## Finding the share of C replaced by Ge that gives SiC (wurtzite) a target lattice parameter a

The aim of this search is to find the share of C replaced by Ge at which the lattice parameter a of SiC (wurtzite) reaches 3.2271 Å, within 0.0400 Å. Each run is an r2SCAN calculation in the unnamed code. No run can be made at settings other than 0, 16.7, 50, 83.3 and 100 %.

At 0 %, the first calculation gives 3.0753 Å. With the first run at the edge of the available settings already too low, the search can only continue in one direction. It proceeds to 50 %, where the result is 3.4760 Å.

From the last two runs, a linear estimate puts the target at about 19 %. The run is made at 16.7 %, the nearest available setting, and gives 3.2085 Å. This value matches 3.2271 Å within the tolerance, which ends the search.

Here is the complete set of runs from this workflow, arranged by the order of execution.

```
share replaced (%)	a (Å)
0	3.0753
50	3.4760
16.7	3.2085
```